# Search over share of Nb replaced by Ti for the target lattice parameter a of Nb3Al8 (C2/m)

Objective: find the share of Nb replaced by Ti at which the lattice parameter a of Nb3Al8 (C2/m) reaches 9.5088 Å, within 0.0010 Å. Method: PBE calculations in VASP. Runs are available only at the following settings: 0, 33.3, 66.7 and 100 %.

Run 1 at 0 %: 9.5171 Å. First run at an extreme setting: value too high. Remaining settings are all on one side. Next run: 66.7 %, result 9.5055 Å. The last two runs, joined by a straight line, give an estimate of about 48 %. The next run is at 33.3 %, the nearest setting available, and gives 9.5088 Å. The target of 9.5088 Å is met within tolerance, and the search stops here.